Which of the crystals that contain hafnium has the wanted formation energy

Goal: which of 12 crystals that contain hafnium has a formation energy of −1.244 eV/atom, within 0.100 eV/atom? Formation energy calculated one candidate at a time, with PBE in CP2K.

Candidates and their mean atomic mass, known in advance:

```
candidate                  mean atomic mass (u)
HfS2O6 (Pa-3)                              37.6
HfGeO4 (P4/mmm)                            52.5
MgHf4Pt (C2/m)                            155.6
Zr2HfTiSi4O16 (C2)                         32.4
HfGe5N8 (I-4)                              46.7
HfTa2WMo2C6 (Pm)                           82.3
SrHfO3 (cubic perovskite)                  62.8
Hf3CrC2N2 (P4mm)                           79.9
HfTiW2Si4 (Pm)                             88.3
ZrHfTi2Mo8 (P3m1)                          94.4
Hf3NbO8 (P4/mmm)                           63.0
Zr2HfTaSi4 (Pmmm)                          81.8
```

We pick using a trend seen before in crystals that contain hafnium. Those with a higher mean atomic mass mostly have a higher formation energy. The trend is not assumed beyond crystals that contain hafnium.

First calculation, SrHfO3: −3.427 eV/atom. This is below the target, so a crystal with a higher mean atomic mass is next: HfTiW2Si4, with 88.3 u. It gives −0.369 eV/atom. From the last two results, a straight line points to a mean atomic mass of about 81.0 u. Ran Zr2HfTaSi4 (81.8 u): −0.449 eV/atom. Over target, so lower mean atomic mass next. Candidate Hf3NbO8, mean atomic mass 63.0 u. Result: −3.208 eV/atom. Linear estimate: mean atomic mass near 76.4 u. Nearest remaining candidate is Hf3CrC2N2, at 79.9 u. Got −1.180 eV/atom. That matches the target of −1.244 eV/atom. This is the crystal we looked for.